A search among crystals that contain sulfur for a crystal with a given volume per atom

We look for a crystal among 8 crystals that contain sulfur whose volume per atom is 22.19 Å³, to within 0.50 Å³. Each candidate is calculated separately with PET-OMAD-S, using UPET.

We already know the mean atomic mass of all candidates, as listed here.

| candidate | structure | mean atomic mass (u) |
|---|---|---|
| Ba4Te3S | Pm-3m | 120.5 |
| Pb5Te4S | I4/mmm | 157.8 |
| Hf3SnS8 | I-42m | 75.9 |
| MgZr2PbS6 | Pmm2 | 60.6 |
| TaNbW2S8 | Cmmm | 74.8 |
| Pb2SeS | P4mm | 131.4 |
| MoS3 | ReO3 type | 48.0 |
| NiS | R3m | 45.4 |

To guide the choice, we rely on a trend seen in earlier results for crystals that contain sulfur: where the mean atomic mass is higher, the volume per atom is mostly larger as well. Run 1: MgZr2PbS6, which gives 27.17 Å³. Too high. The next candidate should have a lower mean atomic mass, so we take NiS, whose mean atomic mass is 45.4 u. Result: 13.19 Å³. Linear estimate from the last two points: a mean atomic mass of about 55.2 u. The closest remaining candidate is MoS3, at 48.0 u, and it yields 24.86 Å³. Here the search is closed with a negative result. The wanted crystal, aimed at 22.19 Å³, should have a mean atomic mass from 45.4 u to 48.0 u, judging by the guiding rule and the data at hand. No untried candidate has a mean atomic mass there. Of all three runs, the one closest to the goal gave 24.86 Å³ for MoS3.